## The biaxial strain in the (001) plane at which LaAs (rock salt) attains a chosen density

The aim here is to find the biaxial strain in the (001) plane at which LaAs (rock salt) has a density of 6.26 g/cm³ to within 0.02 g/cm³. We address this with MACE-MPA-0 in MACE. Runs are available at -3, -2, -1 and 0 % and at no other settings.

At 0 %, the starting point, the result is 5.95 g/cm³. The value so far is too low. Since stretching a crystal usually lowers its density, the next run moved to −2 %, which gave 6.16 g/cm³. A straight line through the last two runs reaches the target at about −3.0 %. The nearest available setting is −3 %, which gives 6.27 g/cm³. With 6.27 g/cm³ at −3 %, the target of 6.26 g/cm³ is met. The search took three runs.